Which of 12 crystals that contain zinc has a minimum direct gap of 3.2 eV, within 0.2 eV? The minimum direct gap is calculated with r2SCAN in GPAW 26.7.0, one candidate at a time.

The table below lists the volume per atom for each candidate, as obtained in earlier calculations.

\begin{tabular}{lrr}
\hline
candidate & structure & volume per atom (Å³) \\
\hline
K6ZnSe4 & P6\_3mc & 31.94 \\
ZnCd3O4 & P-43m & 15.02 \\
ZnGeAs2 & I-42d & 22.47 \\
Zn2SiGeN4 & Pc & 10.80 \\
ZnCd3Se4 & Pm & 27.11 \\
ZnAlPSe & R3m & 21.45 \\
ZnPb2Te2Se & P3m1 & 31.30 \\
ZnCdO2 & R3m & 13.86 \\
ZnAgF3 & Pnma & 12.43 \\
CaZnC2O6 & R-3 & 10.71 \\
MgZn3O4 & I-42m & 11.78 \\
ZnF2 & fluorite & 10.36 \\
\hline
\end{tabular}

Earlier results for crystals that contain zinc show that those with a larger volume per atom mostly have a smaller minimum direct gap. This trend, which holds for crystals that contain zinc, was used to guide the choice.

ZnCdO2 is calculated first: 0.3 eV. To raise the value, ZnF2 is calculated (volume per atom 10.36 Å³, smaller): 4.9 eV. A straight line through the last two results puts the target at a volume per atom of about 11.65 Å³. Of those left, MgZn3O4 comes nearest (11.78 Å³) and gives 1.8 eV. The target corresponds, by a straight line through the two latest results, to a volume per atom of about 11.14 Å³. Zn2SiGeN4 is closest at 10.80 Å³. It gives 3.3 eV. The crystal sought is therefore this one. No further candidates were examined.